## Matching a set elastic constant C12: survey of crystals of space group P-3m1

This memo sets out a search among 13 crystals of space group P-3m1 for an elastic constant C12 of 114 GPa within 8 GPa, calculating one candidate at a time with MACE-MPA-0 in MACE. Earlier calculations give the following values of volume per atom for the candidates.

| candidate | volume per atom (Å³) |
|---|---|
| AlInCu2S4 | 20.96 |
| LaYTi2O6 | 13.55 |
| ScAl2GaO6 | 10.26 |
| Cr2PdRuP4 | 13.17 |
| NiPdBi2 | 21.43 |
| CuPdSn2 | 20.08 |
| YbLaAl2O6 | 12.88 |
| Sr3TiNb2O9 | 13.17 |
| NbMo2N3 | 10.30 |
| Co5Cu | 11.07 |
| CdCu2SiO4 | 12.11 |
| CrMoC2 | 9.48 |
| ZrMoN2 | 11.40 |

Among crystals of space group P-3m1, a larger volume per atom has generally gone with a lower elastic constant C12 in earlier results, and the search is steered accordingly.

The first candidate is CuPdSn2, with an elastic constant C12 of 80 GPa. Next comes Cr2PdRuP4, chosen for its smaller volume per atom of 13.17 Å³ because the last result was too low, and it yields 151 GPa. Since the value is too high, the search moves to a larger volume per atom and takes LaYTi2O6 (13.55 Å³), which yields 116 GPa. That matches the target of 114 GPa, so this is the crystal being looked for.